For MgSe (zinc blende), I searched for the share of Se replaced by S that gives a Young's modulus of 48.3 GPa within 0.5 GPa, using r2SCAN in VASP. There are no runs outside 0, 25, 50 and 100 %, so intermediate settings cannot be checked.

I began at 100 % and got 57.7 GPa. Result of the first run is too high, and it was taken at the outermost setting. The search therefore continues on the only side left, with 25 %, giving 50.1 GPa. From a linear estimate the target lies at about 7 %, so next is 0 %, the closest available. It gives 48.1 GPa. This meets the target within the tolerance. Total: three runs.